For GaSe (single layer), what biaxial strain in its plane gives a minimum direct gap of 3.390 eV within 0.030 eV? Calculations with PBE0@PBE, done in GPAW, will tell us. Before these calculations, the structures had been relaxed with another method, r2SCAN. Only a fixed set of settings is available for the runs, namely 0, +0.75, +1.5 and +2.25 %.

To start, we try +2.25 %, which gives 3.031 eV.

We started at the edge of the range of settings. That result was too low, which left only the settings on one side as candidates. Of these, +0.75 % came next, with a result of 3.398 eV.

That is close enough to the target of 3.390 eV, and no further runs were needed. In total the search took two runs.

An interpolation between the runs suggests that about +0.783 % would give exactly 3.390 eV.